We look for the share of Se replaced by S at which GeSe (single layer) has an electron affinity of 3.38 eV. A deviation of up to 0.01 eV is accepted. Each run is an MS2 calculation with GPAW 26.7.0. All calculations start from structures relaxed with PBE. Runs are only possible at 0, 25, 50, 75 and 100 %.

Starting point: 100 %. This gives 3.30 eV. The opening run used one end of the settings. Its value is below what we want. Only the settings on one side can help now. With 50 %, the result is 3.35 eV. A straight line through the last two runs reaches the target at about 20 %. The nearest available setting is 25 %, which gives 3.38 eV. This matches 3.38 eV within the tolerance. No further runs are needed.